Identifying a crystal with a specified entropy at 298 K among crystals of three elements

We sought the crystal among 12 crystals of three elements whose entropy at 298 K is 18.75 J/(K·mol of atoms), within 0.80 J/(K·mol of atoms). The entropy at 298 K was calculated for one candidate at a time with PBEsol in VASP.

Previous calculations give the volume per atom of all candidates. They are summarised in the table that follows.

<table>
<tr><th>candidate</th><th>structure</th><th>volume per atom (Å³)</th></tr>
<tr><td>KCu4S3</td><td>P4/mmm</td><td>16.74</td></tr>
<tr><td>Li2InPt</td><td>F-43m</td><td>15.55</td></tr>
<tr><td>Ti4BeRu3</td><td>Im-3m</td><td>13.84</td></tr>
<tr><td>ZnBeS2</td><td>P-4m2</td><td>16.60</td></tr>
<tr><td>ZrHf3C4</td><td>Pm-3m</td><td>12.34</td></tr>
<tr><td>HfPdSi</td><td>half-Heusler</td><td>17.99</td></tr>
<tr><td>Sc2AgRh</td><td>P4/mmm</td><td>17.66</td></tr>
<tr><td>Al2CuIr</td><td>P4/mmm</td><td>13.15</td></tr>
<tr><td>CaPb3F8</td><td>Pm-3m</td><td>16.09</td></tr>
<tr><td>MgZn2Se3</td><td>P3m1</td><td>23.62</td></tr>
<tr><td>SrPd2As2</td><td>Fmmm</td><td>19.43</td></tr>
<tr><td>Zr3TiN4</td><td>Pm-3m</td><td>11.29</td></tr>
</table>

The search is guided by a trend seen in earlier results for crystals of three elements. In these, a larger volume per atom is mostly accompanied by a higher entropy at 298 K. For the first candidate, Al2CuIr, the entropy at 298 K came out as 29.20 J/(K·mol of atoms). With the result above the target, we turned to Zr3TiN4, whose volume per atom of 11.29 Å³ is smaller. It yielded 18.51 J/(K·mol of atoms). It is therefore the crystal that was looked for. The search required two runs.